A search for band gap among crystals that contain magnesium

Here we search 14 crystals that contain magnesium for a band gap of 2.1 eV, to within 0.2 eV. Each candidate is calculated in turn with WC, using SIESTA. Here is the formation energy for each candidate, taken from earlier calculations.

| candidate | formation energy (eV/atom) |
|---|---|
| Mg2SiO4 (spinel) | -2.86 |
| MgSnTeSe (R3m) | -0.72 |
| Mg3HgTe2S2 (P3m1) | -0.91 |
| Mg2ZnGeO4 (R3m) | -1.98 |
| MgSiO3 (C2/m) | -2.71 |
| MgSc4HfIn2O12 (C2) | -2.89 |
| MgZn4CdO6 (R3) | -1.74 |
| MgZn2Al3Sb3Te3 (Cm) | -0.27 |
| MgHgSi2O6 (R3) | -2.30 |
| Mg2Mn2Te3Se (P3m1) | -0.51 |
| MgCdO2 (P-4m2) | -1.87 |
| MgAuF3 (cubic perovskite) | -2.19 |
| MgGa2Sb2 (R-3m) | -0.13 |
| Mg3ZnSe4 (P3m1) | -1.09 |

For crystals that contain magnesium, earlier data suggest the formation energy and the band gap mostly move in opposite directions: a higher formation energy usually means a smaller band gap. This steers the search.

First up is MgAuF3, which gives 0.0 eV.

The result is below the target. Moving to a lower formation energy, we try MgSc4HfIn2O12 (-2.89 eV/atom), which gives 2.6 eV.

A straight line through the last two results puts the target at a formation energy of about -2.76 eV/atom. Of the crystals left, MgSiO3 comes nearest, at -2.71 eV/atom, and gives 4.3 eV.

The value for MgSiO3 drifted away from the target despite its formation energy. So formation energy is not all that matters, and the search carries on. Since the value is too high, MgHgSi2O6 is tried next because of its higher formation energy of -2.30 eV/atom. Its result is 2.2 eV.

This crystal fits the target, and the search ends here.